Aim: find the share of Te replaced by Se at which GaTe (single layer) has a lattice parameter b of 22.50 Å, within 0.07 Å. Method: r2SCAN, run in VASP 6.6.1. The choice is restricted to 0, 33.3, 66.7, 83.3 and 100 %.

Starting at 0 %, the value comes out at 23.63 Å.

33.3 % comes next and gives 23.19 Å. The opening run, made at the end of the range, came out too high, which left only one direction to search.

A straight line through the two latest points meets the target at roughly 86 %. Next is 83.3 %, the nearest available, giving 22.49 Å.

That meets the target of 22.50 Å within the tolerance, so no further runs are needed.

Summary of every run, earliest first.

| share replaced (%) | b (Å) |
|---|---|
| 0 | 23.63 |
| 33.3 | 23.19 |
| 83.3 | 22.49 |